Which of 9 crystals that contain gallium has a band gap of 3.5 eV, within 0.1 eV? We compute the band gap one candidate at a time with rSCAN in VASP. These calculations use structures relaxed with PBEsol.

Each candidate with its known mean atomic mass:

| candidate | structure | mean atomic mass (u) |
|---|---|---|
| GaIn3N4 | P3m1 | 58.78 |
| Al2Ga5InAs8 | Cm | 69.80 |
| MgGaInSnN4 | Pm | 47.95 |
| GaAg2 | P-62m | 95.15 |
| Hf2Ga | I4/mcm | 142.23 |
| ScGa2BN4 | Cm | 31.41 |
| CsGaSeO | Pmm2 | 74.40 |
| Ga2Pt | antifluorite | 111.51 |
| Al2GaN3 | P3m1 | 27.62 |

Among crystals that contain gallium, a higher mean atomic mass has mostly gone with a smaller band gap in earlier results. The choice follows this. Starting with ScGa2BN4, the band gap comes out as 2.5 eV. Too low. Next is Al2GaN3, with the lower mean atomic mass of 27.62 u, giving 3.5 eV. The result is within tolerance, so this is the crystal sought, and the search ends after two runs.